Let us find the pressure at which BiSeCl (Pnma) reaches a density of 4.99 g/cm³, to within 0.10 g/cm³. We try settings one at a time, calculating each with SevenNet at the SevenNet-0 level. The available settings are limited to 0, 1.5, 4.5 and 6 GPa.

We start at 1.5 GPa. The result is 5.89 g/cm³. So far the result is too high. Here it helps that pressure raises the density. Following that, we move to 0 GPa, which gives 4.97 g/cm³.

We are within the tolerance now, and the search stops. For the record, interpolation between the runs puts exactly 4.99 g/cm³ at roughly 0.03 GPa.